Target for this series: a minimum direct gap of 0.454 eV for TiSn3Se2S6 (C2), within 0.005 eV, by adjusting the biaxial strain in the (100) plane. Calculations are done with r2SCAN in GPAW. No settings other than -1.6, -0.8, 0, +0.8 and +1.6 % could be computed in this series.

The first run, at 0 %, gave 0.514 eV.

As the value is too high and the direction is not yet known, a second point was calculated at +1.6 %. The result was 0.555 eV.

A straight line through the last two runs reaches the target at about -2.34 %. The nearest available setting, -1.6 %, gave 0.457 eV.

This result falls within the accepted tolerance around the target of 0.454 eV. No further setting was tested.